Finding the share of Sb replaced by P that gives KMgSb (P4/nmm) the wanted volume per atom

I am searching for the share of Sb replaced by P that brings the volume per atom of KMgSb (P4/nmm) to 30.958 Å³, within 0.300 Å³. Each run is a PET-OMAD-S calculation in UPET. For this, I am restricted to runs at 0, 25, 50, 75 and 100 %.

Starting at 50 %, I get 28.098 Å³. Below target. One run is not enough to choose a direction, so next is 75 %, giving 26.297 Å³. Drawing a straight line through the last two points puts the target near 10 %. At 0 %, the nearest available, the result is 31.065 Å³. Good enough: the result is within tolerance, and I made three runs in total.